Using PBEsol in Quantum ESPRESSO, I searched for the thickness of a film with (0001) faces at which the mean nearest-neighbour distance of SiO2 (P3_121) equals 1.6008 Å, within a tolerance of 0.0010 Å. As it stands, we can compute results at 5.5, 9.1, 12.7 and 16.4 Å and at no other settings.

At 9.1 Å, the first calculation gave 1.5933 Å. The result is too low, but a single run cannot indicate the direction. A second run at 12.7 Å gave 1.6009 Å. With this result the target is met within the tolerance, after two runs.